Among 10 crystals of space group Cmmm that contain oxygen, a crystal with a Young's modulus of 388 GPa, within 9 GPa, is sought. Candidates are calculated one after the other with PBEsol in the unnamed code.

For each candidate, the mean nearest-neighbour distance has been determined in earlier calculations. These values are collected in the table below.

| candidate | mean nearest-neighbour distance (Å) |
|---|---|
| ZrSi3O8 | 1.81 |
| CrIn2TeO8 | 1.94 |
| WMo2O9 | 1.90 |
| NbBiO4 | 2.04 |
| TiIrO4 | 1.97 |
| VPO4 | 1.74 |
| NbWO4 | 1.99 |
| La4TeSO4 | 2.57 |
| TaNb3O8 | 2.01 |
| InWO4 | 1.98 |

For crystals of space group Cmmm that contain oxygen, it is known from earlier results that a larger mean nearest-neighbour distance mostly goes with a lower Young's modulus. Candidates are chosen with this in mind.

A first calculation was made for WMo2O9, giving 274 GPa.

To bring the result up, a candidate with a smaller mean nearest-neighbour distance is needed. The next calculation is for VPO4, with a mean nearest-neighbour distance of 1.74 Å, and gives 380 GPa.

Since this crystal meets the target, it is taken as the result of the search, which required two runs.